Targeting a given band gap within sheets that contain gallium

Which of 14 sheets that contain gallium has a band gap of 1.51 eV within 0.07 eV? To answer this, the band gap was calculated candidate by candidate using LDA in GPAW. Earlier calculations give the following values of the mean nearest-neighbour distance for the candidates.

```json
[
  {"candidate": "GaInSe3", "form": "single layer", "mean nearest-neighbour distance (Å)": 2.5644},
  {"candidate": "GaInSe2", "form": "turned 180°, Se over Se", "mean nearest-neighbour distance (Å)": 2.5273},
  {"candidate": "GaInS2", "form": "2 layers", "mean nearest-neighbour distance (Å)": 2.4124},
  {"candidate": "Ga3SbSe6", "form": "single layer", "mean nearest-neighbour distance (Å)": 2.4503},
  {"candidate": "GaSnSbTe4", "form": "single layer", "mean nearest-neighbour distance (Å)": 2.9176},
  {"candidate": "YGaSe3", "form": "2 layers", "mean nearest-neighbour distance (Å)": 2.5111},
  {"candidate": "Ga2SeS", "form": "turned 180°, S over Ga", "mean nearest-neighbour distance (Å)": 2.3836},
  {"candidate": "GaSbTe2S", "form": "single layer", "mean nearest-neighbour distance (Å)": 2.7162},
  {"candidate": "Ga8Te3SeS4", "form": "single layer", "mean nearest-neighbour distance (Å)": 2.4266},
  {"candidate": "GaInTe2", "form": "single layer", "mean nearest-neighbour distance (Å)": 2.6418},
  {"candidate": "GaTe", "form": "2 layers", "mean nearest-neighbour distance (Å)": 2.5231},
  {"candidate": "GaSb", "form": "parallel, Sb over Sb", "mean nearest-neighbour distance (Å)": 2.7372},
  {"candidate": "Ga2Te2Se", "form": "single layer", "mean nearest-neighbour distance (Å)": 2.6405},
  {"candidate": "Ga8TeSe3S4", "form": "single layer", "mean nearest-neighbour distance (Å)": 2.3965}
]
```

For sheets that contain gallium, earlier results indicate that the band gap tends to be smaller when the mean nearest-neighbour distance is larger. This was used to select the next candidate.

1. The search starts with GaSb, which gives 0.00 eV.
2. To raise the result, a candidate with a smaller mean nearest-neighbour distance was selected: Ga8Te3SeS4, with 2.4266 Å. It gives 1.15 eV.
3. The result is too low. The next candidate, Ga2SeS, has a smaller mean nearest-neighbour distance (2.3836 Å) and gives 1.69 eV.
4. The linear estimate from the last two results is a mean nearest-neighbour distance of about 2.3979 Å. The closest remaining candidate is Ga8TeSe3S4, with 2.3965 Å, and it yields 1.91 eV.
5. The result for Ga8TeSe3S4 moved away from the target, contrary to the rule of thumb, so the mean nearest-neighbour distance alone does not determine the outcome. The search was continued. Since the value exceeds the target, GaInS2 was taken next because of its larger mean nearest-neighbour distance of 2.4124 Å. The result is 1.48 eV.

This crystal meets the criterion, and the search stops here.